At which biaxial strain in the (0001) plane does the mean nearest-neighbour distance of Li2ZrF6 (P-31m) reach 2.0084 Å, to within 0.0010 Å? Calculations with PBEsol in VASP 6.6.1 answer this. Runs are possible only at -1, -0.5, 0, +0.5 and +1 %.

The search begins at 0 %, which gives 2.0140 Å.

So far the result is too high. It is known that stretching a crystal usually moves its atoms apart. The search therefore moves to -0.5 %, which gives 2.0086 Å.

This is close enough, and the search ends.